### A search among crystals of space group R32 for a chosen basal-plane Drude plasma energy

Of 9 crystals of space group R32, the aim was to identify one with a basal-plane Drude plasma energy of 3.70 eV, to within 0.10 eV. The basal-plane Drude plasma energy was obtained with PBE in VASP 6.6.1, candidate by candidate. For each candidate, the volume per atom from earlier calculations is collected in the table below.

| candidate | volume per atom (Å³) |
|---|---|
| Ti3S2 | 16.6 |
| VCr2N3 | 8.2 |
| VW2N3 | 9.8 |
| W2MoC3 | 10.5 |
| Ni3S2 | 13.5 |
| V3S2 | 14.4 |
| ZrBe5 | 11.7 |
| Ni3Se2 | 15.3 |
| VMo2N3 | 9.7 |

In selecting candidates, I relied on the trend found earlier for crystals of space group R32: those with a larger volume per atom mostly showed a lower basal-plane Drude plasma energy. Starting with VMo2N3, the basal-plane Drude plasma energy was found to be 5.60 eV. The result was too high. A candidate with a larger volume per atom was therefore chosen, V3S2 at 14.4 Å³, and it gave 2.00 eV. From the last two results, a straight line suggested a volume per atom of about 12.2 Å³. Among those left, ZrBe5 was nearest at 11.7 Å³, and its result was 3.70 eV. This crystal therefore matched the target of 3.70 eV, and the search was complete after three runs.